### Determination of the biaxial strain in the (0001) plane at which ScGaCu2O4 (P312) attains a target density

To locate the biaxial strain in the (0001) plane giving a density of 5.18 g/cm³ (within 0.02 g/cm³) for ScGaCu2O4 (P312), a series of PET-OMAD-S calculations was run in UPET. The grid of settings comprised -1.5, 0, +1.5 and +3 % only.

The first run, at 0 %, gave 5.41 g/cm³. The value obtained so far was too high. Since stretching a crystal usually lowers its density, the next run used +1.5 %, which gave 5.29 g/cm³. A linear estimate from the last two runs placed the target near +2.9 %, so the next run was made at +3 %, the closest available setting. It gave 5.17 g/cm³. This was within the tolerance, and the search ended.